# Finding the biaxial strain in the (001) plane that gives CaBrCl (P2/m) a chosen effective electron mass

We look for the biaxial strain in the (001) plane that gives CaBrCl (P2/m) an effective electron mass of 0.64 mₑ, within 0.01 mₑ, using PBEsol calculations in ABINIT. The available runs cover -2.4, -1.2, 0, +1.2 and +2.4 % and nothing in between.

At +2.4 %, the first calculation yields 0.57 mₑ. With the first run at an extreme setting already falling short, the search can move in one direction only. It continues with 0 % and obtains 0.64 mₑ. This lies close enough to the target to end the search.